Among 10 crystals that contain molybdenum, one with a formation energy of -0.1254 eV/atom within 0.0200 eV/atom is sought. N12 calculations in VASP, one candidate at a time. Known volumes per atom of the candidates, taken from earlier calculations, are listed below.

```
candidate,structure,volume per atom (Å³)
VMo3N4,P-3m1,9.4
Nb2Mo3,I4/mmm,16.2
WMo3N4,P-3m1,9.8
ZrVMoN3,Imm2,10.3
TiMo3N4,P-3m1,9.6
W2Mo3,I4/mmm,15.6
ZrWMoN3,Imm2,11.0
ZrCrMoN3,Imm2,10.0
Ta2Mo3,I4/mmm,16.2
TaMo3N4,P-3m1,9.9
```

Earlier results for crystals that contain molybdenum show that a larger volume per atom mostly goes with a higher formation energy. This guides the choice of candidates.

Starting with WMo3N4: formation energy -0.3015 eV/atom. Below the target, so a larger volume per atom is tried next. ZrVMoN3, at 10.3 Å³, gives -0.6724 eV/atom. Against the rule of thumb, the result for ZrVMoN3 moved away from the target. Volume per atom alone does not decide it. Search continues. Since the target is undershot, the next candidate is Nb2Mo3, whose volume per atom is larger at 16.2 Å³, and it returns -0.1273 eV/atom. Close enough to -0.1254 eV/atom, so this is the crystal sought.